Which of 9 crystals of space group I-4 had a band gap of 0.748 eV, to within 0.050 eV, was determined by calculating one candidate at a time with LDA in FLEUR. Structural relaxation had been carried out earlier with a different method, r2SCAN. Each candidate was listed with its mean atomic mass, which was known beforehand.

```
candidate   mean atomic mass (u)
TlCu2BSe4                     82
Tl2HgTe4                     160
AlCu2BSe4                     60
GaCu2BSe4                     65
AlAgSiS4                      42
AlGaCu2Te4                    92
InCu2BSe4                     71
BeAg2SnS4                     59
Ni3P                          52
```

The choice of candidates followed earlier results for crystals of space group I-4, in which a higher mean atomic mass mostly came with a smaller band gap.

The first candidate, AlCu2BSe4, gave a band gap of 1.243 eV.

This was too high, so a crystal with a higher mean atomic mass came next: TlCu2BSe4, with 82 u. It gave 0.000 eV.

A straight line through the last two results put the target at a mean atomic mass of about 69 u. Of the remaining candidates, InCu2BSe4 (71 u) came nearest and gave 0.462 eV.

From the last two results, a straight line gave a mean atomic mass of roughly 64 u for the target. GaCu2BSe4, with 65 u, was nearest among those left and gave 0.772 eV.

With this result, the crystal that had been sought was found after four runs.